The target is a density of 5.603 g/cm³ for BaSrTi2O6 (P4/mmm), within 0.006 g/cm³. The corresponding biaxial strain in the (110) plane is located by a sequence of MACE-MPA-0+D3(BJ) calculations in MACE. Within the present scheme, calculations are possible exclusively at -1.5, -1, -0.5 and 0 %.

The initial run is made at -1 % and yields 5.641 g/cm³. The current value is too high. It is known that stretching a crystal usually lowers its density. The search therefore moves to -0.5 %, which yields 5.602 g/cm³. The result is within the tolerance, so the search is complete after two runs. Interpolation between the runs places the setting for exactly 5.603 g/cm³ at about -0.513 %.